Which biaxial strain in the (001) plane gives EuNi2As2 (I4/mmm) the right volume per atom

At which biaxial strain in the (001) plane does EuNi2As2 (I4/mmm) reach a volume per atom of 17.367 Å³, within 0.020 Å³? We answer that by running SevenNet-l3i5 calculations in SevenNet. The runs are limited to -1.6, -0.8, 0, +0.8 and +1.6 %, with nothing in between.

The first run, at 0 %, gives 17.130 Å³. The value so far is too low, and we know that stretching a crystal usually gives it more volume. That points us to +1.6 %, which gives 17.353 Å³. So we're within the tolerance, and that ends the search.